### Screening crystals of space group R3m for a set value of net spin moment per atom

This report tracks a search among 9 crystals of space group R3m for a net spin moment per atom of 0.187 μB within 0.040 μB, using PBE in CP2K, one candidate per run. The crystal structures were relaxed beforehand with PBEsol.

Known density of states near the Fermi level of the candidates, from earlier calculations:

| candidate | DOS within 0.2 eV of the Fermi level (states/eV per atom) |
|---|---|
| V2CoNiSi2 | 0.882 |
| Mn2NiCuSb2 | 0.330 |
| CaRu2PbO6 | 1.038 |
| Zr2VMo2N5 | 0.495 |
| NbCrSiC | 0.675 |
| CrCdTe2 | 0.494 |
| V2NiPtSi2 | 0.866 |
| V2NiIrSi2 | 0.765 |
| HfTi2Cr2N5 | 0.889 |

Earlier results for crystals of space group R3m show that those with a higher density of states near the Fermi level mostly have a smaller net spin moment per atom. This guides the choice.

The first calculation, for V2NiPtSi2, gives 0.333 μB. Since the value is too high, we pick HfTi2Cr2N5, whose density of states near the Fermi level is higher at 0.889 states/eV per atom. The result is 0.000 μB. Too low. We move to a lower density of states near the Fermi level and take V2CoNiSi2 (0.882 states/eV per atom), which gives 0.152 μB. That matches the target of 0.187 μB, so this crystal is the one sought. The search ends after three runs.